We want the pressure at which LiScS2 (R-3m) has an effective hole mass of 0.615 mₑ, give or take 0.010 mₑ. To find it we run MS2 calculations with GPAW 26.7.0. The crystal structures were relaxed beforehand with PBEsol, and these calculations start from those structures. Keep in mind, though, that runs are possible at 0, 2, 4 and 8 GPa and nowhere in between.

First we try 0 GPa. That gives 0.541 mₑ. An extreme setting was tried first, and its value is too low. The search therefore moves to the remaining side, starting with 2 GPa, which yields 0.621 mₑ. That is close enough, and with two runs made the search is finished.